We are looking for a crystal among 16 crystals that contain silicon whose minimum direct gap is 2.448 eV, to within 0.200 eV. Each candidate is calculated with LAK in VASP, one after the other. We did not relax the structures with the same method. They had been relaxed with r2SCAN before these calculations. The candidates and their known mean atomic mass are listed in the table.

```
candidate,structure,mean atomic mass (u)
Si5GeP8,Pm,32.9
SnSiO4,P-42_1m,35.1
Si13Ge,Cm,31.3
ZrSi3O8,P-4m2,25.3
Si7Ge9,Cm,53.1
Si5Ge6Sn,Cm,57.9
Si7Sn,Amm2,39.4
Cd4Si3GeN8,P1,44.9
Si3Ge2PbC2,Pm,57.6
CdSiAsP,I2_12_12_1,61.6
ZrSiGe2O8,Cmmm,32.7
Y4HfSi3O14,R-3m,38.3
HfSiO4,P-6m2,45.1
Si5Ge6Pb,Cm,65.3
HfSiO4,P4/mmm,45.1
Ge2SiN4,I-42d,32.8
```

A useful guide comes from earlier results for crystals that contain silicon: where the mean atomic mass is higher, the minimum direct gap is mostly smaller. The search begins with Ge2SiN4, with a minimum direct gap of 3.712 eV. That is too high, so the next candidate should have a higher mean atomic mass. We chose Cd4Si3GeN8, whose mean atomic mass is 44.9 u, and it gives 2.579 eV. This crystal is the one we were looking for, so the search stops here.